This entry determines, by calculations with PBE+D3(BJ) in GPAW, the strain along [11-20] under uniaxial stress that brings the uniaxial stress of ReW2MoS8 (P3m1) to 2.4 GPa within 0.4 GPa. Only the settings -2.4, -1.2, +1.2 and +2.4 % may be used for the runs.

A first run at -1.2 % gives -2.4 GPa. The search has so far produced a value that is too low. Because more stretching needs more tensile stress, it proceeds to +2.4 %, where the result is 3.7 GPa. A linear estimate from the last two results places the target near +1.6 %. The closest setting that can be used is +1.2 %, which yields 2.1 GPa. The result meets the target within the tolerance, and the search stops here, after three runs.